# Determination of the biaxial strain in the (100) plane at which TiSe2O6 (P2_1/c) attains a specified density

A value of the biaxial strain in the (100) plane is sought for which TiSe2O6 (P2_1/c) has a density of 3.747 g/cm³, within 0.010 g/cm³. The density is calculated with SevenNet-0 using SevenNet. Calculations are available only at the settings -3, -1.5, 0, +1.5 and +3 %.

A first calculation is made at +1.5 %, with the result 3.593 g/cm³. So far the value is too low. It is known that stretching a crystal usually lowers its density, and the search is therefore moved to -1.5 %, where 3.741 g/cm³ results. Agreement with the target within the tolerance is reached, and the search is closed, two runs having been made.